This section reports on a search among 12 crystals that contain carbon for one with a mean nearest-neighbour distance of 2.0230 Å, with a tolerance of 0.0200 Å. Each candidate is calculated in turn with PET-OMat-S in UPET 0.3.1. The search can draw on the mean atomic mass, which is known for each candidate and listed below.

```
candidate   structure  mean atomic mass (u)
Nb2SnC       P6_3/mmc                    79
Nb2WCN2          Amm2                    68
Ta5V2SiC6         R3m                    79
Si14SnC         P-42m                    33
Ta2AlC           R-3m                   100
Si8SnC3          C222                    32
OsBC            P-6m2                    71
VSnBC            P3m1                    48
GePb3C2          Imm2                   120
MgBC            P-6m2                    16
Ta3Si3Ge5C       P3m1                    84
Ti3MoCN          Imm2                    44
```

For crystals that contain carbon, a higher mean atomic mass has mostly been accompanied by a larger mean nearest-neighbour distance in earlier results. This relation is used to direct the search. The search started from GePb3C2, for which the calculated mean nearest-neighbour distance is 2.4163 Å. The result lies above the target. Accordingly, VSnBC was selected, whose mean atomic mass of 48 u is lower. Its calculation yielded 2.0210 Å. The result matches the target of 2.0230 Å, so this is the crystal that was looked for.